Finding a wanted band gap within crystals of space group Pm-3m

Among 9 crystals of space group Pm-3m, one with a band gap of 3.9 eV, within 0.2 eV, was sought. Candidates were calculated one after another with PBEsol in Quantum ESPRESSO 7.5. Earlier calculations had already given the volume per atom for every candidate. These values are shown in the table.

```
candidate  volume per atom (Å³)
Ca3AsBr3                 28.690
KNa3Br4                  28.675
GaCd3N                   18.772
MgZn3Se4                 18.737
Ni3PtSi8                 13.816
Cs3NaCl4                 37.874
Mg3NCl3                  16.514
Li4IBr3                  21.446
CsNa3F4                  17.991
```

Earlier data on crystals of space group Pm-3m linked a larger volume per atom with a larger band gap in most cases. This relation, limited to crystals of space group Pm-3m, directed the search. The first calculation, for Ca3AsBr3, returned 1.5 eV. Below target, so the search moved to a larger volume per atom: Cs3NaCl4 (37.874 Å³) gave 4.1 eV. This crystal met the target, so the search stopped here.